Question: at which share of Se replaced by S does the maximum atomic spin moment of NbCrSe4 (single layer) reach 2.17 μB, within 0.01 μB? Calculations with PBEsol in GPAW answer it. Calculations can be done at 0, 25, 50, 75 and 100 % and at no other settings.

Starting at 25 % gives 2.20 μB.
Too high. One run gives no direction, so the second is at 50 %, giving 2.17 μB.
With this result inside the tolerance, the search is complete.